## Tuning the lattice parameter a of Li4CuAsF3 (P6/mmm) by pressure

We looked for the pressure at which Li4CuAsF3 (P6/mmm) has a lattice parameter a of 4.96 Å, to within 0.01 Å, using PBEsol in VASP 6.6.1. Runs were only possible at 0, 1.5, 3 and 4.5 GPa.

At 0 GPa, the first calculation gave 5.16 Å. Because pressure usually shortens the lattice parameters and the last result was too high, the next setting followed directly: 3 GPa. Its run gave 5.02 Å. Drawing a straight line through the last two results put the target near 4.3 GPa. The closest setting we could use was 4.5 GPa. It gave 4.96 Å. This was close enough to 4.96 Å, which ended the search after three runs.

The following table lists the runs in the order in which they were done.

| pressure (GPa) | a (Å) |
|---|---|
| 0 | 5.16 |
| 3 | 5.02 |
| 4.5 | 4.96 |